Biaxial strain in the (001) plane as a control on the minimum optical phonon frequency of La3InN (Pm-3m)

The aim here is to find the biaxial strain in the (001) plane at which La3InN (Pm-3m) attains a minimum optical phonon frequency of 73.5 cm⁻¹, to within 0.8 cm⁻¹. The minimum optical phonon frequency is computed with r2SCAN in VASP. Calculations are available only at the following settings: 0, +1.5, +3 and +4.5 %.

Starting at 0 %, the result is 81.5 cm⁻¹. Starting from an end setting, the search obtained a value above the target, so only settings on the opposite side remain under consideration. Of these, +1.5 % is taken next and gives 78.9 cm⁻¹.

The last two runs, joined by a straight line, point to roughly +4.6 %. At +4.5 %, the closest setting available, the value is 65.3 cm⁻¹. From a linear estimate based on the last two runs, the target should lie near +2.7 %. A run at the nearest available setting, +3 %, gives 73.0 cm⁻¹. That result is close enough to the target, so no further runs are needed. In total the search took four runs.